Among 13 point defects in crystals that contain gallium, one with a maximum gap near the Fermi level of 0.41 eV is wanted. Results within 0.09 eV count as a match. The maximum gap near the Fermi level comes from LDA calculations in VASP, done for one candidate after another.

The table below lists the distance to the site's neighbours of each candidate. These values come from earlier calculations.

```json
[
  {"candidate": "Al2Ga2SbP3", "crystal structure": "R3m", "defect": "Te-doped, cell of 32 atoms", "mean distance to neighbours (Å)": 2.652},
  {"candidate": "Al3Ga3As5P", "crystal structure": "P3m1", "defect": "Si-doped, cell of 48 atoms", "mean distance to neighbours (Å)": 2.368},
  {"candidate": "MgScGaO4", "crystal structure": "R3m", "defect": "Pb-doped, cell of 28 atoms", "mean distance to neighbours (Å)": 2.154},
  {"candidate": "GaIn2P3", "crystal structure": "P3m1", "defect": "Hg-doped, cell of 24 atoms", "mean distance to neighbours (Å)": 2.483},
  {"candidate": "ScAl2GaO6", "crystal structure": "R3", "defect": "Sn-doped, cell of 40 atoms", "mean distance to neighbours (Å)": 2.187},
  {"candidate": "YAlGaN3", "crystal structure": "Cm", "defect": "Ge-doped, cell of 36 atoms", "mean distance to neighbours (Å)": 1.858},
  {"candidate": "ScGaN2", "crystal structure": "R-3m", "defect": "C-doped, cell of 28 atoms", "mean distance to neighbours (Å)": 2.168},
  {"candidate": "Ga6As5P", "crystal structure": "P3m1", "defect": "Hg-doped, cell of 36 atoms", "mean distance to neighbours (Å)": 2.532},
  {"candidate": "Al4Ga2As5P", "crystal structure": "P3m1", "defect": "Si-doped, cell of 36 atoms", "mean distance to neighbours (Å)": 2.401},
  {"candidate": "MgGa2O4", "crystal structure": "spinel", "defect": "In-doped, cell of 28 atoms", "mean distance to neighbours (Å)": 2.077},
  {"candidate": "Al3GaSb4", "crystal structure": "P-4m2", "defect": "Sn-doped, cell of 32 atoms", "mean distance to neighbours (Å)": 2.617},
  {"candidate": "Al3Ga2Sb5", "crystal structure": "R3m", "defect": "Ge-doped, cell of 30 atoms", "mean distance to neighbours (Å)": 2.450},
  {"candidate": "GaAlSb2", "crystal structure": "P-4m2", "defect": "Si-doped, cell of 32 atoms", "mean distance to neighbours (Å)": 2.628}
]
```

Earlier results for point defects in crystals that contain gallium show a trend. Those with a larger distance to the site's neighbours mostly have a smaller maximum gap near the Fermi level. We use this to guide the choice.

1. The first candidate is Si-doped Al4Ga2As5P. Its maximum gap near the Fermi level comes out as 0.66 eV.
2. This result is too high. So the next candidate should have a larger distance to the site's neighbours. I chose Ge-doped Al3Ga2Sb5, with a distance to the site's neighbours of 2.450 Å. It gives 0.50 eV.

This crystal meets the target. No further candidates need to be checked.